Determination of the share of Mg replaced by Ca at which MgH2 (rutile) attains a prescribed lattice parameter c

For MgH2 (rutile), the share of Mg replaced by Ca is sought at which the lattice parameter c amounts to 3.315 Å, with a tolerance of 0.030 Å. Calculations with PET-OMat-S in UPET 0.3.1 serve to find it. The settings open to calculation are restricted to 0, 25, 50 and 100 %.

A first calculation is made at 0 %, giving 3.018 Å. A value that is too low was obtained in the first run, which used the end point of the range of settings. The remaining settings all lie on one side of it, and 25 % is taken next. It gives 3.191 Å. If the last two runs are joined by a straight line, the target is reached at about 43 %. The nearest setting that can be used is 50 %, where the value is 3.324 Å. The tolerance is thereby met, and no further runs are needed.